At which biaxial strain in the (0001) plane does the in-plane stress of ZrHfTi2Nb2N6 (P3m1) reach -9.92 GPa, within 0.90 GPa? We answer this with MACE-MPA-0 calculations in MACE 0.3.16. You can only run the calculation at the following settings: -2.4, -1.2, +1.2 and +2.4 %.

Our first run is at -1.2 %. The result is -4.53 GPa. So far the value is too high. Since more stretching needs more tensile stress, the next run uses -2.4 %, which gives -9.46 GPa. We are within the tolerance now, so the search stops here after two runs.